**Ba2NbInO6 (P4/mmm): the pressure for a given density**

At which pressure does the density of Ba2NbInO6 (P4/mmm) reach 6.63 g/cm³, within 0.03 g/cm³? Calculations with PBE in GPAW answer this. Results can be obtained at 0, 3, 6 and 12 GPa only.

A first calculation at 12 GPa yields 7.01 g/cm³.

So far the value is too high. It is known that pressure raises the density. This points to 6 GPa as the next setting. The result is 6.76 g/cm³.

Joined by a straight line, the last two runs reach the target at about 2.9 GPa. So the next run is at 3 GPa, the nearest setting available. It gives 6.63 g/cm³.

This lies within the tolerance. The search ends after three runs.